For Cd3HgTe4 (Cm), the question is which thickness of a film with (010) faces brings the band gap to 1.364 eV, within 0.040 eV. This is answered by calculations with PBEsol in Quantum ESPRESSO. Runs are limited to 4.6, 6.9, 9.2 and 11.5 Å, and no intermediate settings are available.

The initial calculation at 6.9 Å yields 1.597 eV.

Because this is above the target and one run cannot show the trend, a second run at 9.2 Å is needed. It yields 1.361 eV. This lies within the tolerance, and the search is complete after two runs in total.